# Band gap of BaTiO3 (Amm2) as a function of shear strain between [001] and [010]

Goal: find the shear strain between [001] and [010] at which the band gap of BaTiO3 (Amm2) equals 2.583 eV to within 0.006 eV. Method: r2SCAN calculations in the unnamed code. For this question, the set of allowed settings is fixed: 0, +0.75, +1.5 and +2.25 %.

Starting at 0 %, the calculation gives 2.658 eV. The result of the first run, made at the edge of the range of settings, was above the target. This leaves settings on one side only. Of these, +0.75 % is run next, with the result 2.631 eV.

A linear estimate from the last two runs puts the target near +2.08 %. We use the closest available setting, +2.25 %. It gives 2.547 eV. A straight line through the last two runs reaches the target at about +1.61 %. The nearest available setting is +1.5 %, and it gives 2.583 eV. The run at +1.5 % gives 2.583 eV and meets the target. In total, four runs were made.

The table below lists all runs described above, in the order in which they were made.

| strain (%) | band gap (eV) |
|---|---|
| 0 | 2.658 |
| 0.75 | 2.631 |
| 2.25 | 2.547 |
| 1.5 | 2.583 |